Which of 8 films that contain aluminium has an ionisation energy of 4.848 eV within 0.040 eV? Candidates calculated in turn with PBEsol using Quantum ESPRESSO. From earlier calculations, band gap is already available for each candidate:

```
candidate,crystal structure,film,band gap (eV)
AlB2PN2(100),Imm2,5.3 Å,0.3
AlGaInSb3(100),Imm2,4.4 Å,0.9
Al2O3(0001),R-3c,4.3 Å,3.4
AlCuSe2(110),I-42d,7.9 Å,1.3
AlInO3(11-20),R3m,9.7 Å,1.4
Al2B2SbAs3(010),Cm,9.3 Å,0.4
Al2BAs2P(010),–,"11 Å, P at the surface",0.6
Al2Ga2P3Cl3(100),–,"10 Å, P at the surface",1.3
```

Among films that contain aluminium, those with a larger band gap have mostly had a higher ionisation energy in earlier results, so the search uses band gap as a guide.

1. The first candidate, AlInO3(11-20), gives 5.737 eV.
2. Too high, so the search moves to a smaller band gap. AlB2PN2(100), with 0.3 eV, gives 4.417 eV.
3. A line through the last two points gives band gap near 0.7 eV. Al2BAs2P(010), at 0.6 eV, is nearest. Result 4.685 eV.
4. Linear estimate puts the band gap at about 0.8 eV, so AlGaInSb3(100) (0.9 eV) is next. It gives 4.847 eV.

Accepted as the crystal looked for. Total: four runs.